One candidate at a time, calculations with MACE-MPA-0 in MACE determine the mean nearest-neighbour distance until one of 12 crystals of space group Immm gives 2.01 Å within 0.03 Å.

Each candidate comes with a known mean atomic mass, given below.

| candidate | mean atomic mass (u) |
|---|---|
| HfV4N5 | 45 |
| Au8S | 179 |
| TaNb2P3 | 77 |
| Mg3RuC4 | 28 |
| Sc4AlN5 | 28 |
| Cu2Pt | 107 |
| HfTiTa2O8 | 60 |
| ZrSi3O8 | 25 |
| BaY2NiO5 | 50 |
| La3Sn2N3O4 | 63 |
| SiSn3S8 | 53 |
| HfTiGe2O8 | 42 |

Among crystals of space group Immm, a higher mean atomic mass mostly goes with a larger mean nearest-neighbour distance, according to earlier results. The search uses this to choose candidates. The first candidate is TaNb2P3. Its mean nearest-neighbour distance is 2.46 Å. The result exceeds the target. The search moves to a lower mean atomic mass and takes ZrSi3O8 (25 u), which gives 1.82 Å. By a linear estimate, the target corresponds to a mean atomic mass of about 40 u. Of the candidates left, HfTiGe2O8 with 42 u comes closest and returns 1.94 Å. A linear estimate from the last two results places the target near a mean atomic mass of 52 u. The closest candidate left is SiSn3S8, at 53 u, which yields 2.42 Å. A straight line through the last two results puts the target at a mean atomic mass of about 44 u. Among the remaining candidates, HfV4N5 comes nearest (45 u) and gives 2.04 Å. The search ends here, after five runs, with this crystal as the answer.